**Looking among point defects in crystals that contain nitrogen for one with the wanted defect formation energy**

Which of these 15 point defects in crystals that contain nitrogen has a defect formation energy of 2.0 eV, within 0.5 eV? To find out, I calculate the defect formation energy for one candidate at a time with r2SCAN in the unnamed code.

We already have the outward shift of the neighbours of each candidate from earlier calculations. I have listed them here:

| candidate | crystal structure | defect | mean outward shift of neighbours (Å) |
|---|---|---|---|
| Zr3HfCN3 | Pmmm | Hf vacancy, cell of 31 atoms | 0.1 |
| NbMoN2 | P-6m2 | Mo-on-Nb antisite, cell of 48 atoms | 0.0 |
| Ca6SiBiN2 | Fm-3m | Bi-on-Si antisite, cell of 40 atoms | 0.1 |
| Al4GaInN6 | Cm | Al vacancy (site 1 of 4), cell of 23 atoms | 0.2 |
| Si2GeN4 | P1 | Si vacancy (site 8 of 8), cell of 27 atoms | 0.1 |
| Sc5GaN6 | P-3m1 | Sc vacancy (site 3 of 3), cell of 47 atoms | 0.1 |
| Ta5NbN3 | Cm | Nb-on-Ta antisite (site 3 of 3), cell of 27 atoms | 0.0 |
| Sc2GaInN4 | R-3m | N vacancy (next to 3 Ga and 3 Sc), cell of 31 atoms | 0.0 |
| TiNb3N4 | P-6m2 | N vacancy (next to 3 Nb and 3 Ti), cell of 31 atoms | 0.1 |
| In8As5N3 | I-4m2 | As vacancy (site 1 of 2), cell of 31 atoms | -0.1 |
| Y3Sc4N7 | C2/m | Y vacancy (site 1 of 2), cell of 41 atoms | 0.2 |
| Hf4N3 | I4/mmm | N vacancy (site 2 of 2), cell of 34 atoms | 0.0 |
| Al4PN3 | P-43m | N-on-P antisite, cell of 64 atoms | -0.3 |
| Hf2Ti4C3N3 | Cm | Ti-on-Hf antisite (next to 4 C and 2 N), cell of 24 atoms | 0.0 |
| Ti5SnN6 | C2/m | Sn-on-Ti antisite (site 2 of 3), cell of 24 atoms | 0.0 |

The choice was guided by earlier results for point defects in crystals that contain nitrogen, where those with a larger outward shift of the neighbours mostly had a higher defect formation energy.

The first calculation, for the N vacancy in Sc2GaInN4, gave 3.6 eV. Since the result is above the target, I moved to a smaller outward shift of the neighbours and took the As vacancy in In8As5N3 (-0.1 Å), which gave 1.5 eV. Since that is close enough to 2.0 eV, this crystal is the one the search was meant to find, and the search ends after two runs.